Which of 9 crystals that contain oxygen has a Young's modulus of 53 GPa, within 6 GPa? The Young's modulus is calculated for one candidate at a time with SevenNet-0 in SevenNet. Earlier calculations give the following values of volume per atom for the candidates.

```json
[
  {"candidate": "Zr2CO", "structure": "Imma", "volume per atom (Å³)": 12.7},
  {"candidate": "In2Cd3GeO8", "structure": "Cm", "volume per atom (Å³)": 14.2},
  {"candidate": "YTlAgAuO4", "structure": "P3m1", "volume per atom (Å³)": 17.2},
  {"candidate": "Sc4ZrHfO10", "structure": "Amm2", "volume per atom (Å³)": 13.8},
  {"candidate": "NbSO", "structure": "Cmmm", "volume per atom (Å³)": 15.8},
  {"candidate": "Na3Ti2CoO6", "structure": "C2/m", "volume per atom (Å³)": 10.8},
  {"candidate": "SiGeSn2O8", "structure": "Immm", "volume per atom (Å³)": 10.7},
  {"candidate": "TiCrO4", "structure": "Cmmm", "volume per atom (Å³)": 10.4},
  {"candidate": "Mg4ZnO5", "structure": "R-3m", "volume per atom (Å³)": 9.8}
]
```

Guiding the choice is a trend seen in earlier results for crystals that contain oxygen: a larger volume per atom mostly goes with a lower Young's modulus.

1. The search begins with TiCrO4, which gives 182 GPa.
2. Since the result is too high, the next candidate has a larger volume per atom. NbSO, with 15.8 Å³, gives 139 GPa.
3. For YTlAgAuO4, chosen for its larger volume per atom of 17.2 Å³ after a result that was too high, the calculation gives 54 GPa.

With this crystal found, the search is complete after three runs.